Al4Ni (C2/m): setting the density by varying the pressure

At which pressure does the density of Al4Ni (C2/m) come to 4.026 g/cm³, within 0.030 g/cm³? This was determined from PBE calculations in SIESTA. It should be kept in mind that calculations are possible at 0, 5, 10 and 15 GPa and at no other settings.

Starting at 0 GPa, the result is 3.778 g/cm³.

The value so far is too low. Since pressure raises the density, the next run uses 5 GPa, which gives 3.948 g/cm³.

The direction was correct but the step was too short. At 10 GPa, further along, 4.091 g/cm³ is obtained.

The search ends without a match. The settings 5 GPa and 10 GPa are neighbours and bracket the target of 4.026 g/cm³, yet both results lie outside the tolerance. 10 GPa comes closest, giving 4.091 g/cm³, and linear interpolation places the target at about 7.7 GPa.